The question is at which strain along [100] under uniaxial stress the band gap of InAlN2 (P-4m2) reaches 1.467 eV, within 0.006 eV. It is answered by r2SCAN+D3(BJ) calculations in the unnamed code. Only the settings 0, +1, +2 and +3 % can be used for the runs.

The first run is made at +1 %, and 1.541 eV is obtained.

Too high a value is found, but one run does not show the direction. A second run at +3 % gives 1.468 eV.

The target of 1.467 eV is reached within the tolerance. No further settings were tried.